This entry documents a search among 10 crystals that contain calcium for a bulk modulus of 73.56 GPa (tolerance 2.00 GPa), evaluating candidates individually with PBE in Quantum ESPRESSO. Earlier calculations give the following values of mean nearest-neighbour distance for the candidates.

| candidate | mean nearest-neighbour distance (Å) |
|---|---|
| CaPbO2 (Pmma) | 2.3184 |
| RbKCa2F6 (Fm-3m) | 2.4323 |
| Ca3PI3 (Pm-3m) | 3.0992 |
| Ca2WMoO8 (I-4) | 1.9056 |
| CaPdBr6 (R-3) | 2.5769 |
| CaO (rock salt) | 2.4153 |
| CaIn2SbP (P6_3mc) | 2.8271 |
| Cs2CaHgF6 (Fm-3m) | 2.4790 |
| CsCaCl3 (cubic perovskite) | 2.9571 |
| Ca6Ge2SO (Fm-3m) | 2.6236 |

The choice of candidate is guided by earlier results for crystals that contain calcium: where the mean nearest-neighbour distance is larger, the bulk modulus is mostly lower.

For CaPbO2, the first crystal calculated, the bulk modulus is 43.81 GPa. Since the result is below target, Ca2WMoO8 is chosen for its smaller mean nearest-neighbour distance of 1.9056 Å. It gives 72.95 GPa. This value lies within the tolerance, which identifies the crystal sought. The search stops after two runs.